The aim is to identify which of 15 crystals of space group Imm2 that contain nitrogen has a density of 9.106 g/cm³ within 0.300 g/cm³. Candidates are calculated one after another with PBEsol in the unnamed code.

Before the search, the mean atomic mass of each candidate is already available, as shown in the following table.

```
candidate     mean atomic mass (u)
TaNb3N4                       64.5
Hf2Ti2NbC2N3                  61.2
ZrNb2V2N5                     44.9
TaMoN2                        76.2
VMoN2                         43.7
Y2Sc2GaIn2N7                  47.5
NbMoN2                        54.2
Ti2VMoN2                      45.1
Hf2Ti2NbN5                    61.6
WMoN2                         77.0
Hf2Ti2AlN5                    55.0
Al2Ga3N5                      33.3
AlIn2N3                       49.8
Zr3HfN4                       63.5
HfNb3N4                       64.2
```

For crystals of space group Imm2 that contain nitrogen, it is known from earlier results that a higher mean atomic mass is mostly accompanied by a higher density. This trend is used to select the next candidate.

As the first candidate, Ti2VMoN2 is calculated, and its density comes out as 6.412 g/cm³. This result is below the target, so a crystal with a higher mean atomic mass is taken next: Hf2Ti2NbC2N3, whose mean atomic mass is 61.2 u. It gives 9.484 g/cm³. A lower mean atomic mass is sought in the next candidate because the last result lies above the target. This leads to Hf2Ti2AlN5, with 55.0 u, which gives 9.023 g/cm³. This is within the tolerance around the target of 9.106 g/cm³, so this crystal is the one sought. The search is ended after three runs.